In this example we search 14 crystals with the half-Heusler structure for a bulk modulus of 84.8 GPa, allowing 6.0 GPa, and we calculate the bulk modulus of one candidate at a time with MACE-MPA-0 in MACE. Earlier calculations provide the mean nearest-neighbour distance for each of the candidates, and we collect these values in the table that follows.

| candidate | mean nearest-neighbour distance (Å) |
|---|---|
| LiTbBi | 2.8791 |
| LiTbSn | 2.8643 |
| YPtBi | 2.9175 |
| ScAuSn | 2.8286 |
| NiPtSi | 2.3959 |
| LiTbPb | 2.8841 |
| HfNiGe | 2.5360 |
| LuPtBi | 2.8758 |
| ZnAlCo | 2.4467 |
| NbRuSi | 2.5853 |
| DyPtBi | 2.9103 |
| MgAlAu | 2.7015 |
| TiCoBi | 2.6072 |
| TiOsTe | 2.6613 |

Within crystals with the half-Heusler structure, earlier results show that a lower bulk modulus is mostly found together with a larger mean nearest-neighbour distance, and we let this guide the choice.

The search opens with ZnAlCo, whose calculated bulk modulus is 109.3 GPa. As the last result is too high, we pick NbRuSi, whose mean nearest-neighbour distance of 2.5853 Å is larger, and find 242.0 GPa. The rule of thumb fails for NbRuSi, whose result lies further from the target, and this reminds us that the mean nearest-neighbour distance is not the only influence. We carry on with the search. Since the result is too high, YPtBi comes next. Its mean nearest-neighbour distance of 2.9175 Å is larger. The calculation gives 86.2 GPa. The result lies close enough to the target of 84.8 GPa, and this crystal is therefore the one sought.